Locating a wanted volume per atom among crystals of three elements

One candidate at a time, r2SCAN+rVV10 calculations in the unnamed plane-wave code give the volume per atom of 8 crystals of three elements, with the aim of reaching 10.0 Å³ within 0.3 Å³. For every candidate, the mean atomic mass is known in advance. The values are as follows.

| candidate | structure | mean atomic mass (u) |
|---|---|---|
| SnPbBr4 | P4/nmm | 108 |
| W2MoS6 | P3m1 | 73 |
| MoSeS | P3m1 | 69 |
| Ti3Al2Mo | P-3m1 | 49 |
| NbNiO4 | P2/c | 36 |
| Nb4Ag2O11 | C2/m | 45 |
| Ag2HN | R3m | 58 |
| Nb2V3Mo | R-3m | 72 |

The search is guided by earlier results for crystals of three elements, in which those with a higher mean atomic mass mostly also have a larger volume per atom.

The first result is that of W2MoS6: 18.1 Å³. This is too high, so a crystal with a lower mean atomic mass is next: Nb4Ag2O11, whose mean atomic mass is 45 u. It gives 13.5 Å³. This is above the target, and NbNiO4 is chosen next for its lower mean atomic mass of 36 u. It yields 10.2 Å³. With this, the search has found the crystal it was looking for after three runs.